The aim of this search is to identify, among 11 crystals that contain nickel, one whose density equals 5.059 g/cm³ to within 0.200 g/cm³. Each candidate was calculated individually with VASP 6.6.1 at the r2SCAN+rVV10 level. The candidates and their known mean atomic mass are as follows.

| candidate | structure | mean atomic mass (u) |
|---|---|---|
| Ni3Si | Cu3Au type | 51.0 |
| FeNi3 | R-3m | 58.0 |
| NiCu2 | I4/mmm | 61.9 |
| CoNiRuSi6 | P3m1 | 43.0 |
| InNiSn | half-Heusler | 97.4 |
| Al4CoNi2Cu | Pmmm | 43.5 |
| Sr2NiMoO6 | Fm-3m | 42.6 |
| FeCo3Ni3Pt | P4mm | 75.5 |
| Zr3Ni2RuSi3 | P3m1 | 64.0 |
| CoNi2Si6 | I4/mmm | 38.3 |
| NiS | NiAs type | 45.4 |

The choice of the next candidate draws on earlier results for crystals that contain nickel, in which a higher mean atomic mass was mostly accompanied by a higher density. The calculation for InNiSn, the first candidate, gives 8.358 g/cm³. Since the result is too high, a candidate with a lower mean atomic mass was selected, namely Zr3Ni2RuSi3 (64.0 u), which gives 6.274 g/cm³. A linear estimate from the two most recent results places the target near a mean atomic mass of 44.5 u. The nearest remaining candidate is NiS, with 45.4 u, which yields 5.782 g/cm³. As the result exceeds the target, we turned to Sr2NiMoO6, whose mean atomic mass is lower (42.6 u). The calculated value is 5.873 g/cm³. That Sr2NiMoO6 lies further from the target than expected shows that the mean atomic mass is not all that matters. Being above the target, this result points to a lower mean atomic mass. CoNi2Si6, with 38.3 u, was therefore calculated next and gives 5.031 g/cm³. Its value matches the target of 5.059 g/cm³ within the tolerance, so this is the crystal being looked for.